One of 9 films with (311) faces is wanted whose electron affinity is 1.50 eV within 0.10 eV. The electron affinity comes from PBEsol runs in Quantum ESPRESSO 7.5, one crystal per run. The band gap of each candidate is known from earlier calculations:

```
candidate,crystal structure,film,band gap (eV)
Sn(311),diamond,"11.8 Å, H-capped",0.5
NaLi9O5(311),–,"14 Å, Na at the surface",1.6
Li9AgO5(311),–,"14 Å, Ag at the surface",1.1
Li2O(311),antifluorite,5.5 Å,2.2
Li9CuO5(311),–,"14 Å, Cu at the surface",1.9
SrF2(311),fluorite,10.4 Å,5.5
CaCl2(311),fluorite,10.0 Å,5.1
Na2Te(311),antifluorite,8.7 Å,1.4
Si(311),diamond,"9.8 Å, H-capped",1.2
```

Earlier results for films with (311) faces show that those with a larger band gap mostly have a smaller electron affinity. This guides the choice of candidates. We start with Na2Te(311) and obtain 2.53 eV. Since that is too high, Li2O(311), with a larger band gap of 2.2 eV, is next. Result: 1.43 eV. That is the crystal sought. Search complete after two runs.